At which biaxial strain in the (111) plane does the volume per atom of ZnS (zinc blende) reach 20.5 Å³, within 0.1 Å³? We answer this with calculations using PBE in VASP 6.6.1. For this question, the runs are limited to -2, -1, 0, +1 and +2 %. Other settings cannot be computed here.

We start at -2 % and get 19.6 Å³. The value so far is too low. Since stretching a crystal usually gives it more volume, the next run uses 0 %, and it gives 20.2 Å³.

A straight line through the last two runs reaches the target at about +1.0 %. The nearest setting available is +1 %, and it gives 20.5 Å³. That is close enough to the target of 20.5 Å³, so the search stops here after three runs.